# Picking one of the crystals that contain cobalt to match a maximum zone-centre phonon frequency without LO shift

Calculations with SevenNet-0 in SevenNet 0.13.0, done one candidate at a time, were used to find which of 12 crystals that contain cobalt has a maximum zone-centre phonon frequency without LO shift of 223.06 cm⁻¹, within 9.00 cm⁻¹.

Known beforehand for each candidate is its mean atomic mass:

```json
[
  {"candidate": "FeCo4 (I4/mmm)", "mean atomic mass (u)": 58},
  {"candidate": "VCo2NiSi2 (Pmc2_1)", "mean atomic mass (u)": 47},
  {"candidate": "AlCoRh (Pmmm)", "mean atomic mass (u)": 63},
  {"candidate": "MnFeCoPt (Pmmm)", "mean atomic mass (u)": 91},
  {"candidate": "Co2CuSn (Heusler)", "mean atomic mass (u)": 75},
  {"candidate": "Mn2Fe2Co3Pt7 (P4mm)", "mean atomic mass (u)": 126},
  {"candidate": "Co2Ni3Pd3Ge8 (Pm)", "mean atomic mass (u)": 75},
  {"candidate": "CoRu8 (I4/mmm)", "mean atomic mass (u)": 96},
  {"candidate": "Co7PtSi4 (Pmm2)", "mean atomic mass (u)": 60},
  {"candidate": "Co3Ni4Cu (P2/m)", "mean atomic mass (u)": 59},
  {"candidate": "MnFeCo5Pt (Pmmm)", "mean atomic mass (u)": 75},
  {"candidate": "CoNi2 (fluorite)", "mean atomic mass (u)": 59}
]
```

In crystals that contain cobalt, the mean atomic mass and maximum zone-centre phonon frequency without LO shift have mostly moved in opposite directions in earlier results: a higher mean atomic mass, a lower maximum zone-centre phonon frequency without LO shift. That is used to pick the next candidate.

CoRu8 first: 206.94 cm⁻¹.

Too low, so next a crystal with a lower mean atomic mass: MnFeCoPt (91 u), which gives 226.66 cm⁻¹.

That is close enough to 223.06 cm⁻¹ to be within the tolerance, so this crystal is the one sought.